Given 13 elemental crystals, we look for one whose density of states near the Fermi level equals 0.087 states/eV per atom within 0.020 states/eV per atom, calculating candidates one by one with PBE+D3 in VASP 6.6.1.

The mean nearest-neighbour distance of each candidate is known from earlier calculations and is listed below.

```
candidate  structure  mean nearest-neighbour distance (Å)
Sn           diamond                                2.864
In            I4/mmm                                3.321
Au               fcc                                2.897
Sn          P6_3/mmc                                2.858
Mg               hcp                                3.135
Ag               hcp                                2.866
Cu               fcc                                2.522
Al          P6_3/mmc                                2.828
In               hcp                                3.315
Ge           diamond                                2.483
Cd               hcp                                2.992
Zn               hcp                                2.621
Be               hcp                                2.183
```

The choice is guided by a trend seen in earlier results for elemental crystals: a larger mean nearest-neighbour distance mostly comes with a higher density of states near the Fermi level.

Start with Sn (P6_3/mmc). The result is 0.051 states/eV per atom.

The result is below target, so a larger mean nearest-neighbour distance is called for. Cd has 2.992 Å and comes out at 0.240 states/eV per atom.

The line through the two most recent results reaches the target near a mean nearest-neighbour distance of 2.884 Å. We take Au (2.897 Å) and obtain 0.284 states/eV per atom.

Au does not follow the expected trend, and its result lies further from the target. Factors other than the mean nearest-neighbour distance play a part. We continue. Over target, so smaller mean nearest-neighbour distance next. Candidate Sn (diamond), mean nearest-neighbour distance 2.864 Å. Result: 0.075 states/eV per atom.

This crystal is the one sought, and the search ends.